### Search among crystals that contain oxygen for a target effective hole mass

Target: an effective hole mass of 1.99 mₑ (within 0.06 mₑ) among 10 crystals that contain oxygen. Candidates are calculated one at a time with HSE06 using VASP 6.6.1. The geometries were relaxed with r2SCAN prior to these calculations. The table lists the minimum direct gap of every candidate, taken from earlier calculations.

```
candidate  structure  minimum direct gap (eV)
LaCdPO          R-3m                      2.2
Ca3HfTiO7       I4mm                      3.7
Ca3SiO          Imma                      0.6
V2MoO8          Cmm2                      2.6
Nb2MoO8         Cmm2                      2.9
K2BiSbO4          C2                      2.7
Al2CO          P-4m2                      2.3
ZrSi2GeO8         Pm                      3.2
CaCdC2O6         R-3                      6.4
LaZnPO          R-3m                      2.0
```

Among crystals that contain oxygen, a larger minimum direct gap has mostly gone with a larger effective hole mass in earlier results. The choice of the next candidate relies on this, within crystals that contain oxygen only. First candidate: Ca3HfTiO7, giving 1.31 mₑ. Too low: the search moves to a larger minimum direct gap, choosing CaCdC2O6 (6.4 eV). The result is 2.01 mₑ. The value lies within the tolerance, so this crystal is the answer to the search.